### Biaxial strain in the (010) plane as a control on the band gap of Nb2O5 (Pbam)

The task was to find the biaxial strain in the (010) plane that brought the band gap of Nb2O5 (Pbam) to 4.27 eV, within 0.01 eV. Calculations were done with HSE06@PBE in GPAW. All structures had first been relaxed with PBE. Only the settings -0.75, 0, +0.75 and +1.5 % were accessible to the calculations.

A first run at 0 % gave 4.38 eV.

The value was above the target, and the direction was not yet known, so we tried −0.75 % next. This gave 4.44 eV.

Following a straight line through the previous two runs to about +1.37 %, we ran at the nearest setting, +1.5 %, and obtained 4.24 eV.

The results at 0 % and +1.5 % bracketed the target. A run at +0.75 %, between the two, gave 4.31 eV.

The target of 4.27 eV fell between the results of two adjacent settings, +0.75 % and +1.5 %. Neither was within the tolerance, so the search found no setting. The closest result, 4.24 eV, came from +1.5 %. A linear estimate placed the target near +1.18 %.

The runs are listed below in the order in which they were done.

| strain (%) | band gap (eV) |
|---|---|
| 0 | 4.38 |
| −0.75 | 4.44 |
| 1.5 | 4.24 |
| 0.75 | 4.31 |